Using GPAW 26.7.0 at the HSE06@PBE level, we search for the biaxial strain in the (0001) plane that brings the band gap of Zn2SiSnO6 (R3) to 4.388 eV within 0.030 eV. Before the present calculations, each structure was relaxed with PBEsol. We considered exclusively the values -1.2, 0, +1.2 and +2.4 %.

We start at +1.2 % and obtain 3.986 eV. The value falls short of the target. Since a single run gives no direction, we try 0 % next, obtaining 4.196 eV.

Next comes -1.2 %, the setting closest to the linear estimate of about -1.1 %. It gives 4.390 eV. This value is within the tolerance, and the search stops here after three runs.